**Matching a wanted volume per atom within crystals of space group Cmmm**

Among 10 crystals of space group Cmmm, one with a volume per atom of 12.92 Å³, within 0.50 Å³, is sought. Calculations use PBEsol in GPAW, for one candidate at a time.

The mean atomic mass of each candidate is already known. The table lists it.

| candidate | mean atomic mass (u) |
|---|---|
| ZnCd3Se4 | 90 |
| Ge3PbSe8 | 88 |
| CaHgF4 | 53 |
| Cu3Ag | 75 |
| Ti2NbRu3 | 82 |
| Fe2Ni2N | 49 |
| Mg3ZnS4 | 33 |
| TiSiO4 | 23 |
| TaMn3Zn4 | 76 |
| TaMo3 | 117 |

Earlier results for crystals of space group Cmmm show that those with a higher mean atomic mass mostly have a larger volume per atom. This guides the choice of candidate.

1. We start with TiSiO4. The calculated volume per atom is 9.18 Å³.
2. The value falls short of the target. A higher mean atomic mass is called for. Fe2Ni2N has 49 u and gives 9.99 Å³.
3. Since the result is too low, Cu3Ag comes next. Its mean atomic mass of 75 u is higher. The calculation gives 12.87 Å³.

This crystal meets the target of 12.92 Å³. No more candidates need testing.